## Which share of Ca replaced by Mg yields the wanted lattice parameter a in CaF2 (fluorite)

Which share of Ca replaced by Mg gives CaF2 (fluorite) a lattice parameter a of 5.183 Å? A deviation of up to 0.020 Å is accepted. The lattice parameter a is calculated with PBEsol in Quantum ESPRESSO. Calculations can be done for 0, 25, 50, 75 and 100 % and for no other setting.

At 25 %, the result is 5.301 Å.

That is too high. One run does not show which way to go, so we try 0 %. This gives 5.412 Å.

Assuming a straight line through the last two runs, the target falls at about 52 %. The nearest setting, 50 %, gives 5.185 Å.

That is within the tolerance, so no further run is needed. Total: three runs.

The table lists all runs in the order they were made.

```
share replaced (%),a (Å)
25,5.301
0,5.412
50,5.185
```